The question addressed here is at which biaxial strain in its plane the band gap of Ge3SnSe4 (single layer) reaches 1.12 eV, within 0.03 eV, and it is answered by PBE+SOC calculations in GPAW 26.7.0. Before these calculations were carried out, the crystal structures had been relaxed with a different method, PBE. Calculations are available only at -1.6, -0.8, 0, +0.8 and +1.6 %, so the answer can be given only in terms of these settings.

The first run, at 0 %, gives 1.04 eV. This value is below the target, and to find out which way to proceed a second run is made at -0.8 %, which gives 0.91 eV.

A straight line through the last two runs reaches the target at about +0.49 %. The nearest available setting is +0.8 %, which gives 1.17 eV. At this point the search stops without success. The results for 0 % and +0.8 % enclose the target of 1.12 eV, yet these neighbouring settings both miss the tolerance. Of the two, +0.8 % comes closest with 1.17 eV, and a linear estimate between them puts the target at approximately +0.49 %.